**Setting the biaxial strain in the (001) plane to obtain a target in-plane stress for Tl3GeF7 (P4/mbm)**

In this exercise we ask at which biaxial strain in the (001) plane the in-plane stress of Tl3GeF7 (P4/mbm) reaches 0.31 GPa, within 0.07 GPa. We answer the question with PET-MAD-S 1.6 calculations in UPET. For this task, the runs have been set up at -1.6, -0.8, +0.8 and +1.6 % and at no other settings.

The first calculation, at +1.6 %, yields 0.61 GPa. Our current result is too high, and we know that more stretching needs more tensile stress. This tells us which side of the range to search, and the next run, with -0.8 %, gives -0.36 GPa. A linear estimate from the last two runs puts the target at roughly +0.86 %. The nearest setting available is +0.8 %, which gives 0.31 GPa. The result is within the accepted tolerance, so we can stop.

Here are all the runs from this section, listed in the order they were carried out.

| strain (%) | in-plane stress (GPa) |
|---|---|
| 1.6 | 0.61 |
| -0.8 | -0.36 |
| 0.8 | 0.31 |